**Selecting a crystal by Debye temperature among crystals that contain scandium**

We seek, among 12 crystals that contain scandium, one whose Debye temperature is 767.6 K within 20.0 K, calculating the Debye temperature of one candidate at a time with SevenNet-l3i5 in SevenNet. The table gives the known mean atomic mass of each candidate.

```
candidate,mean atomic mass (u)
ScTiBi2O6 (R3),60.68
YScAl2N4 (P2/m),30.48
La3ScO6 (R3),55.77
LaScTiAlO6 (R3),35.47
Sc2InN3 (I4/mmm),41.13
CuScO2 (R-3m),35.12
LaLuYScO6 (R3),54.37
Y3Sc2AlN6 (P2/m),38.97
MgScGaO4 (R3m),29.00
ScAl3O6 (R3),22.19
ScTa2AlO8 (P2),46.82
ScAlO3 (R32),23.99
```

Earlier results for crystals that contain scandium show that those with a higher mean atomic mass mostly have a lower Debye temperature. This guides the choice among the candidates.

First, La3ScO6. Result: 366.4 K.

Too low. Next candidate, lower in mean atomic mass: ScAlO3 (23.99 u), with 760.6 K.

This meets the target of 767.6 K, so the search ends with this crystal.